At what pressure does BaTiO3 (cubic perovskite) have a band gap of 2.04 eV, within 0.01 eV? Calculations with TPSS in Quantum ESPRESSO answer this. Structural relaxation preceded these calculations and was done with r2SCAN. Of all possible settings, only 0, 4, 8, 12 and 16 GPa are covered by calculations.

At 0 GPa, the starting point, the result is 2.00 eV. Too low a value at the very first setting, which lies at one end of the range, leaves settings on one side only. Of these, 4 GPa is tried next and gives 2.04 eV. With that, the result lies within the tolerance, and the search stops after two runs.